I look among 9 crystals of space group Pm that contain sulfur for one with an effective electron mass of 0.256 mₑ within 0.020 mₑ, calculating each candidate in turn with mBJ in VASP. The calculations start from structures previously relaxed with r2SCAN. For each candidate, the band gap is available from earlier calculations:

```
candidate      band gap (eV)
Cd10Te8SeS             1.445
Cd4TeSeS2              1.540
Mg4Ga2Ag2Se7S          2.771
Zn4TeSeS2              2.052
Mg3Zn2CdS6             3.677
ZnCd2HgS4              1.950
KNaH2S2                5.406
Zn2Cd2TeSeS2           1.458
KNaH2SeS               4.647
```

My choice was guided by earlier results for crystals of space group Pm that contain sulfur. In these, a larger band gap mostly comes with a larger effective electron mass. I start with Cd10Te8SeS, whose effective electron mass comes out at 0.172 mₑ. That is too low, so I take a crystal with a larger band gap next: ZnCd2HgS4, with 1.950 eV. It gives 0.222 mₑ. From a straight line through the last two points, the target should lie at a band gap of about 2.293 eV. Among the remaining crystals, Zn4TeSeS2 at 2.052 eV is closest. It gives 0.257 mₑ. It matches the target of 0.256 mₑ, so the search ends with this crystal.